Search log for Cd3Br4F2 (I4/mmm): which share of Br replaced by Cl gives a maximum zone-centre vibration frequency of 522.80 cm⁻¹, with a tolerance of 0.50 cm⁻¹? Each point is a PET-MAD-S 1.6 calculation in UPET 0.3.1. Of all possible settings, only 25, 50, 75 and 100 % can be used in a run.

At 75 %, the first calculation returns 521.12 cm⁻¹.

The value lies below the target. Since one run cannot tell which direction helps, a second is made at 100 %, with 523.05 cm⁻¹. That is within tolerance, so the search stops here.